## Finding a suitable minimum direct gap among crystals that contain carbon

Which of 8 crystals that contain carbon has a minimum direct gap of 7.64 eV, within 0.10 eV? The minimum direct gap was calculated for one candidate at a time with PW91 in GPAW. The geometries were taken from an earlier relaxation performed with PBEsol. Each candidate is listed below together with its known mean atomic mass.

```
candidate  structure  mean atomic mass (u)
Li2MgC2O6        R-3                    14
ZnCO3           R-3c                    25
Si7SnC8         P3m1                    26
BaCO3           Pnma                    39
CO2               C2                    15
SiC             P3m1                    20
Rb2MgC2O6       R-3m                    29
Ag2CO3          C2/m                    46
```

Within crystals that contain carbon, the mean atomic mass and the minimum direct gap have mostly moved in opposite directions in earlier results, those with a higher mean atomic mass having a smaller minimum direct gap. The next candidate is chosen accordingly.

A first calculation on ZnCO3 yields 4.66 eV. The next candidate is CO2, selected for its lower mean atomic mass of 15 u, since the previous value was too low. Its result is 7.59 eV. The result falls within the tolerance, so this crystal is the one that was looked for, and the search ends after two runs.